Which pressure gives MgSiO3 (R-3) the wanted mean nearest-neighbour distance

I looked for the pressure that gives MgSiO3 (R-3) a mean nearest-neighbour distance of 1.7563 Å, allowing 0.0005 Å either way. The calculations use rigid-ion Morse in LAMMPS. The available runs cover 0, 3, 6, 9 and 12 GPa and nothing in between.

I start at 0 GPa and get 1.7578 Å. With the value too high, I used what is known from physics: pressure usually brings the atoms closer together. That pointed me to 3 GPa, and the run gave 1.7561 Å. That is close enough, so no further runs were needed.